Goal: the biaxial strain in the (100) plane at which Al3GaSb3As (Cm) has an in-plane stress of 2.252 GPa, within 0.200 GPa. Calculations with PET-OMAD-S in UPET. Only -2, -1, +1 and +2 % are available as settings.

Run 1, at -1 %, gives -1.195 GPa.

More stretching needs more tensile stress. With the value too low, this points to +2 %, which gives 2.176 GPa. That meets the target of 2.252 GPa within tolerance after two runs. Search complete.